Which of 9 sheets that contain iodine has an ionisation energy of 6.13 eV, within 0.05 eV? The ionisation energy is calculated for one candidate at a time. The calculations use LDA in VASP. A separate method was used for the structures. They were relaxed with PBE+D3(BJ) first.

Each candidate's band gap comes from an earlier calculation. The table gathers these values.

| candidate | form | band gap (eV) |
|---|---|---|
| AsI3 | 4 layers | 1.83 |
| Ga2Te2ICl | 4 layers | 1.37 |
| CdGeI4 | single layer | 1.84 |
| CaPb3I8 | 2 layers | 2.57 |
| Bi2PICl2 | 2 layers | 0.96 |
| BiI3 | 2 layers | 2.32 |
| BiSbS2I2 | 2 layers | 1.51 |
| LaYI2O2 | 2 layers | 3.42 |
| CuI | 2 layers | 1.70 |

Earlier results cover sheets that contain iodine. In them, the ionisation energy is mostly higher where the band gap is larger. This helps decide which candidate to try.

1. The first calculation is for CuI. It gives an ionisation energy of 4.97 eV.
2. The value is too low. The next crystal, LaYI2O2, has a larger band gap: 3.42 eV. It gives 6.54 eV.
3. That is too high. So the next crystal should have a smaller band gap. The choice is CaPb3I8, with a band gap of 2.57 eV. It gives 6.54 eV.
4. The value is too high. The next crystal, CdGeI4, has a smaller band gap: 1.84 eV. It gives 6.11 eV.

This is the crystal we were looking for.